At which biaxial strain in the (001) plane does the volume per atom of Cr2MoSi6 (C222) reach 12.123 Å³, within 0.030 Å³? We answer this with PBE calculations in VASP. We can run calculations at -2.4, -1.6, -0.8 and 0 %, and at no other settings.

We start at 0 %, which gives 12.499 Å³.

So far the value is too high. Since stretching a crystal usually gives it more volume, the next run moves to the side that this points to, with -1.6 %, and gives 12.211 Å³.

A straight line through the last two runs reaches the target at about -2.09 %. The nearest available setting is -2.4 %, which gives 12.070 Å³.

The target of 12.123 Å³ falls in the gap between two neighbouring settings, -2.4 % and -1.6 %. Since neither result is within the tolerance, there is no setting to report. The best available is -2.4 %, which gives 12.070 Å³, and a linear estimate between the two places the target at about -2.10 %.

All runs mentioned above appear in the table below, arranged in the order in which they were performed.

\begin{tabular}{lr}
\hline
strain (\%) & volume per atom (Å³) \\
\hline
0 & 12.499 \\
-1.6 & 12.211 \\
-2.4 & 12.070 \\
\hline
\end{tabular}